Which strain along [111] under uniaxial stress gives SrSnO3 (cubic perovskite) a uniaxial stress of −2.1 GPa, within 0.4 GPa? This is determined with TPSS in VASP 6.6.1. The settings open to calculation are -2, -1, +1 and +2 %, and no others.

First run at +1 %: 2.1 GPa. So far the result is too high, and because more stretching needs more tensile stress, the search moves to −1 %: −2.2 GPa.

The result is within the tolerance, and the search stops. Between the runs, −2.1 GPa is reached at about −0.95 % by interpolation.